### Search for a target minimum direct gap among crystals that contain selenium

This entry documents a search among 10 crystals that contain selenium for a minimum direct gap of 1.75 eV (tolerance 0.07 eV), evaluating candidates individually with HSE06 in the unnamed plane-wave code. Prior to these calculations, all structures had been relaxed using PBEsol. Listed below is the mean atomic mass of each candidate, which is known beforehand.

\begin{tabular}{lrr}
\hline
candidate & structure & mean atomic mass (u) \\
\hline
Cd4Se3S & Cm & 90 \\
Pb4Te3Se & R3m & 161 \\
Y2Se3 & P-3m1 & 83 \\
Cd2SeS & P3m1 & 84 \\
ZnHgTeSe & R3m & 118 \\
Zn4HgTe2Se3 & R3m & 95 \\
Mg3Hg3Te4Se2 & P3m1 & 112 \\
RbSeCF3 & P2\_1/c & 39 \\
Cd5Te2Se2S & R3m & 101 \\
ZnPb3Te2Se2 & R3m & 138 \\
\hline
\end{tabular}

The search draws on a tendency seen in earlier results for crystals that contain selenium, where those with a higher mean atomic mass mostly have a smaller minimum direct gap.

Zn4HgTe2Se3 is taken first. Its minimum direct gap comes out as 0.41 eV.

Too low, so the search moves to a lower mean atomic mass. Y2Se3, with 83 u, gives 2.32 eV.

The value is above the target. Next comes a crystal with a higher mean atomic mass: Cd4Se3S, at 90 u. Its result is 1.71 eV.

The search therefore ends with this crystal, having required three runs in total.